The question here is at which pressure the lattice parameter c of BaSnCO (P3m1) reaches 6.5220 Å, within 0.0050 Å. I answered it with PBEsol calculations in VASP. Runs are possible only at the following settings: 0, 1, 2, 3 and 4 GPa.

The first run, at 0 GPa, gives 6.5612 Å. So far the result is too high. Since pressure usually shortens the lattice parameters, the next setting should be 2 GPa. The run with 2 GPa gives 6.5073 Å.

I drew a straight line through the last two results. It meets the target at about 1.5 GPa. The nearest setting is 1 GPa, which gives 6.5344 Å. No setting meets the target of 6.5220 Å. It falls between the results for 1 GPa and 2 GPa, which are neighbours. Both results miss the tolerance. The best choice is 1 GPa, which gives 6.5344 Å. Linear interpolation puts the target at about 1.5 GPa.